The question is which of 14 crystals of space group Cmcm has a transverse speed of sound of 4.461 km/s, within 0.100 km/s. I calculate the transverse speed of sound for one candidate at a time with PET-OMAD-S in UPET 0.3.1.

The table below lists the mean nearest-neighbour distance of each candidate, taken from earlier calculations.

```
candidate  mean nearest-neighbour distance (Å)
Si                                      2.3397
CsAg2I3                                 2.9848
Zr3AlN                                  2.3747
SrSn                                    3.1748
BaSn                                    3.2698
VAlB                                    2.0808
VGaO4                                   1.7483
YGe                                     2.7964
Mg3VN3                                  1.9505
ZrSi                                    2.5876
NbSi                                    2.5050
NbGe2                                   2.6271
K2LiSb                                  3.0985
CaSn                                    3.0594
```

For crystals of space group Cmcm, earlier results show the mean nearest-neighbour distance and the transverse speed of sound mostly moving in opposite directions: a larger mean nearest-neighbour distance, a lower transverse speed of sound. I choose the candidates with this in mind.

1. For the first candidate, YGe, the result is 2.960 km/s.
2. Too low. The next candidate has a smaller mean nearest-neighbour distance: Zr3AlN (2.3747 Å). The result is 3.517 km/s.
3. The last value is too low. I continue with Mg3VN3, whose mean nearest-neighbour distance of 1.9505 Å is smaller, and get 4.523 km/s.

That matches the target of 4.461 km/s within the tolerance, and I stop after three runs.